This memo tracks a search on Zn2GaCuTe4 (I-42m). The biaxial strain in the (100) plane is varied until the maximum zone-centre phonon frequency without LO shift is 189.67 cm⁻¹ within 0.60 cm⁻¹. All runs use MACE-MPA-0 in MACE 0.3.16. Results can be obtained only for -1.6, -0.8, 0, +0.8 and +1.6 %.

We begin at +1.6 % and get 181.80 cm⁻¹. The first run used a setting at the end of the range. Its result was too low. Only settings on one side remain. The next run uses 0 %. It gives 185.35 cm⁻¹. By a straight line through the last two results, the target lies at about −1.95 %. Closest setting: −1.6 %. It gives 191.07 cm⁻¹. The results at −1.6 % and 0 % bracket the target. We run at −0.8 %. Result: 188.14 cm⁻¹. No setting meets the tolerance. The target 189.67 cm⁻¹ lies between the results for −1.6 % and −0.8 %, two neighbouring settings. Neither is close enough. The nearest is −1.6 %, with 191.07 cm⁻¹. A straight line between the two results reaches the target at about −1.22 %.